To find where the density of TaW3Mo2N6 (P3m1) comes to 13.633 g/cm³, within 0.020 g/cm³, we vary the biaxial strain in the (0001) plane and calculate each setting with PET-OMat-S in UPET. Only the settings -1.6, -0.8, 0, +0.8 and +1.6 % are available for calculation.

The first run, at 0 %, gives 13.402 g/cm³. The value so far is too low. Since stretching a crystal usually lowers its density, the next run moves to -0.8 %, which gives 13.520 g/cm³. A linear estimate places the target around -1.57 %. We take the nearest setting, -1.6 %, and obtain 13.645 g/cm³. This one is within the tolerance, and the search finishes.